# Finding the strain along [1-100] under uniaxial stress at which La2SO2 (P-3m1) reaches a target volume per atom

The task is to tune the strain along [1-100] under uniaxial stress for La2SO2 (P-3m1) until its volume per atom is 19.59 Å³, give or take 0.01 Å³. Each run is an r2SCAN calculation in VASP 6.6.1. Only -3, -2, -1 and 0 % can be used as settings.

First run: 0 %. Result: 19.80 Å³. We try −1 % next, because the value is too high and stretching a crystal usually gives it more volume. The run gives 19.73 Å³. From the last two runs, a linear estimate gives about −3.0 %. The closest setting we can use is −3 %. This gives 19.59 Å³. The tolerance is met, and no further run is needed.